The question here is which of 9 crystals of space group P-4m2 has a c-axis lattice thermal conductivity at 300 K of 13.5 W/(m K), within 1.0 W/(m K). I calculated the c-axis lattice thermal conductivity at 300 K for one candidate at a time with PET-MAD-S 1.6 in UPET.

The search draws on the known mean atomic mass of each candidate, given in this table.

```
candidate  mean atomic mass (u)
Cd2TeS                     96.1
InBN2                      38.4
Zn4Te3Se                   90.4
MgZnS2                     38.5
Al4AsP3                    34.5
In4AsP3                    78.4
MgZnSe2                    61.9
Ga4AsP3                    55.8
ScAlN2                     25.0
```

Earlier results for crystals of space group P-4m2 show that those with a higher mean atomic mass mostly have a lower c-axis lattice thermal conductivity at 300 K, and I used this to guide the choice.

A first calculation for Al4AsP3 gave 41.1 W/(m K). To bring the value down, I chose MgZnSe2, whose mean atomic mass is higher at 61.9 u. Its result was 15.6 W/(m K). With the result too high, a higher mean atomic mass was called for, and Zn4Te3Se (90.4 u) came next, giving 14.0 W/(m K). This crystal is the one that was sought, and the search ended after three runs.